**Search over pressure for a target lattice parameter a in WO3 (P6/mmm)**

This section determines the pressure required for WO3 (P6/mmm) to reach a lattice parameter a of 7.39 Å within 0.01 Å. All runs were performed in VASP at the PBEsol level. No settings other than 0, 5, 10, 15 and 20 GPa are accessible in the calculations.

At 0 GPa, the first calculation yielded 7.41 Å.

As the result is too high and pressure usually shortens the lattice parameters, the search was moved accordingly. With 5 GPa, 7.34 Å was obtained.

No setting meets the target. The target of 7.39 Å lies between the results for the neighbouring settings 0 GPa and 5 GPa, but neither is within the tolerance. The closest result, 7.41 Å, was obtained with 0 GPa. Linear interpolation between the two results reaches the target at about 1.4 GPa.